## Biaxial strain in the (001) plane as a control parameter for the Drude plasma energy of TiAl (P4/mmm)

Calculations with PBEsol in the unnamed plane-wave code are used to locate the biaxial strain in the (001) plane at which TiAl (P4/mmm) has a Drude plasma energy of 4.870 eV, within 0.020 eV. Calculations are available only at -1.5, 0, +1.5 and +3 %.

The search starts at 0 %, where the result is 4.928 eV. This is too high, and a single run does not show which direction lowers it, so a second run is made at +3 %. It gives 4.766 eV. A straight line through the last two runs reaches the target at about +1.1 %. The nearest available setting is +1.5 %, which gives 4.832 eV. No available setting meets the tolerance. The results for 0 % and +1.5 %, which are neighbours, bracket the target of 4.870 eV without reaching it. Of the two, +1.5 % comes closest at 4.832 eV. Linear interpolation places the target at about +0.9 %.